The goal is a band gap of 3.3 eV, within 0.2 eV, for Ga2O3 (R-3c). The setting to adjust is the share of Ga replaced by Al, and each run uses PBEsol in SIESTA 5.4.2. The settings that can be run are 0, 25, 50, 75 and 100 %, and nothing in between.

We start at 0 % and obtain 2.6 eV.

Since the starting setting was an extreme one and its result came out too low, the search can only move in one direction. Trying 25 % gives 3.2 eV. The target of 3.3 eV is now met within the tolerance, and the search is complete.